A wanted band gap among crystals that contain germanium

Which of 8 crystals that contain germanium has a band gap of 3.77 eV, within 0.09 eV? This is found by calculations with r2SCAN0 in the unnamed plane-wave code, one candidate at a time. The crystal structures were relaxed beforehand with PBE. This is a different method.

For each candidate, the mean atomic mass is known in advance. The values are as follows.

| candidate | mean atomic mass (u) |
|---|---|
| SiGe5N8 (Pm) | 36 |
| HfGe5N8 (Pm) | 47 |
| In2Ge2O7 (Fd-3m) | 44 |
| CoGe (P2_13) | 66 |
| In4SiGe3O14 (R-3m) | 42 |
| SiGeN2O (P2_1) | 29 |
| Si2GeN4 (Pm) | 26 |
| In2SiGeO7 (Imma) | 40 |

It has been found for crystals that contain germanium that, where the mean atomic mass is higher, the band gap is mostly smaller. This guides the search.

The first choice is In4SiGe3O14, with a result of 3.88 eV. This is too high. So a crystal with a higher mean atomic mass is taken next: In2Ge2O7, with 44 u. It gives 3.82 eV. With this crystal, the search is complete after two runs.